The question is which strain along [0001] under uniaxial stress brings the density of Na6BiSb (P-6m2) to 3.28 g/cm³ within 0.01 g/cm³. It is answered by runs with PBEsol in GPAW. The available settings are limited to -1, 0, +1 and +2 %.

A first calculation at +2 % yields 3.23 g/cm³. So far the value is too low. It is known that stretching a crystal usually lowers its density. This points to +1 % as the next setting. The result is 3.25 g/cm³. The value moved the right way but is still short of the target. Going on to 0 % gives 3.28 g/cm³. This matches the target of 3.28 g/cm³ within the tolerance. The search stops here.